The search covers 13 films that contain tantalum for an ionisation energy of 6.814 eV, within 0.100 eV. Each candidate is run separately with HSE06@PBE in GPAW 26.7.0. Relaxation of the structures was done earlier with PBE, not with the method used here.

From earlier calculations, the candidates have the following band gaps:

| candidate | crystal structure | film | band gap (eV) |
|---|---|---|---|
| Ba2LaTaO6(010) | C2/m | 9.2 Å | 3.63 |
| TaNbO5(010) | P2_1/m | 5.8 Å | 4.30 |
| YTaO4(010) | P2/c | 16.6 Å | 6.04 |
| TaAlO4(110) | I4_1md | 9.2 Å | 4.97 |
| TaNO(010) | P2_1/c | 5.1 Å | 1.80 |
| MgTaNbO6(100) | P4_2nm | 9.5 Å | 4.83 |
| TaBiO4(110) | I4_1/amd | 10.6 Å | 4.39 |
| Li2TaSbO6(11-20) | R-3 | 10.4 Å | 3.96 |
| TaGaO4(010) | Pmc2_1 | 15.0 Å | 4.68 |
| Ta2O5(010) | Cmmm | 6.6 Å | 3.74 |
| Li2TaNbO6(11-20) | R-3 | 10.4 Å | 5.14 |
| LiTaO3(0001) | R-3 | 19.3 Å | 6.29 |
| Na2TaNbO6(11-20) | R-3 | 11.1 Å | 4.63 |

For films that contain tantalum, earlier results suggest that the ionisation energy is mostly higher where the band gap is larger, so the choice follows the band gap. The first candidate, Li2TaSbO6(11-20), gives 8.419 eV. This is too high. The next candidate should have a smaller band gap. TaNO(010), at 1.80 eV, gives 4.112 eV. The linear estimate from the last two results is a band gap of about 3.16 eV. The closest remaining candidate is Ba2LaTaO6(010), at 3.63 eV: 6.244 eV. To go up, the next choice is Ta2O5(010), whose band gap of 3.74 eV is larger. It gives 6.851 eV. The result meets the target of 6.814 eV, which ends the search with this crystal.